## Screening crystals of space group C2/m for a target formation energy

Among 9 crystals of space group C2/m, which one has a formation energy of -3.475 eV/atom? The tolerance is 0.080 eV/atom. Candidates are calculated one after another with r2SCAN in VASP. The following table gives the mean atomic mass of all candidates. These values were available before the search.

```
candidate    mean atomic mass (u)
MgVSe2                         58
TiTaAl2C4                      41
YSc2AlN4                       33
V2Mn2O7                        29
Sn6Te2SeS3                     95
Li2GaInO4                      33
ZnSn2Pb3Te6                   141
YScSi2O7                       27
Ti2VCrC4                       31
```

The choice of candidates follows a trend seen in earlier results for crystals of space group C2/m. In these, a higher mean atomic mass usually comes with a higher formation energy.

The first candidate is Ti2VCrC4. Its formation energy comes out as -0.612 eV/atom.

Too high, so we move to a lower mean atomic mass. The candidate is YScSi2O7, at 27 u. The calculation yields -3.516 eV/atom.

This is the crystal that was looked for. No further candidates need to be checked.